### Tuning the band gap of Ge3SnBr8 (P-6m2) by biaxial strain in the (0001) plane

The band gap of Ge3SnBr8 (P-6m2) is to be brought to 1.47 eV, within 0.03 eV, by choosing the biaxial strain in the (0001) plane. The calculations use VASP 6.6.1 with rev-vdW-DF2. Calculations can be done at -4.5, -3, -1.5 and 0 % and at no other setting.

A first calculation at 0 % yields 1.67 eV. A value that is too high at the outermost setting leaves a single direction open. The search therefore continues with -1.5 % and obtains 1.46 eV. This is within the tolerance, and the search ends.